## Which of the crystals of space group R-3m has the Debye temperature we want

We search 13 crystals of space group R-3m for a Debye temperature of 109 K, within 20 K, calculating one candidate at a time with SevenNet-l3i5 in SevenNet. The mean atomic mass is known for each crystal, and we list it below:

```
candidate   mean atomic mass (u)
Rb2Pb3Bi                     167
ZrGeN2                        48
Nb2BC                         52
Sn2Te3Se                     117
Pb2SeS                       131
EuAgO2                        73
ZrGe5N8                       40
LiPd                          57
TiNbAl2Ru4                    75
Zr2Hf2C3N                     74
Mg5Zn2O7                      26
Mg2Ga3InO8                    36
MgGeO2                        32
```

For crystals of space group R-3m, earlier results tell us something useful: when the mean atomic mass is higher, the Debye temperature is mostly lower. So we let the mean atomic mass steer the search.

Our first calculation, for Mg2Ga3InO8, gives a Debye temperature of 526 K.

Too high. We move to a higher mean atomic mass and take Sn2Te3Se, whose mean atomic mass is 117 u. It gives 118 K.

Here we find it: this is the crystal we are after.